At which thickness of a film with (11-20) faces does the electron affinity of AlGaBAs3 (P3m1) come to 4.323 eV, within 0.020 eV? I tried to answer this with PBE calculations in the unnamed code. Only the following settings could be computed: 3.8, 5.8, 7.7 and 9.6 Å.

The first calculation, at 7.7 Å, comes out at 4.276 eV. Since the value is too low and one run cannot show the direction, I added a run at 3.8 Å. It gives 3.872 eV. That made things worse, so the next run is at 9.6 Å, on the opposite side. It gives 4.324 eV. Since this is within the tolerance, there was no need for another run.